For RbMnTe2 (I-4m2), the density is to be brought to 4.56 g/cm³ within 0.01 g/cm³ by choosing the biaxial strain in the (100) plane. Runs use PET-OMat-S in UPET. The available settings are 0, +1, +2 and +3 %, and no others.

At 0 %, the first calculation gives 4.66 g/cm³. So far the result is too high. It is known that stretching a crystal usually lowers its density. The search therefore moves to +1 %, which gives 4.60 g/cm³. A straight line through the two latest points meets the target at roughly +1.7 %. Next is +2 %, the nearest available, giving 4.56 g/cm³. That meets the target of 4.56 g/cm³ within the tolerance, so no further runs are needed.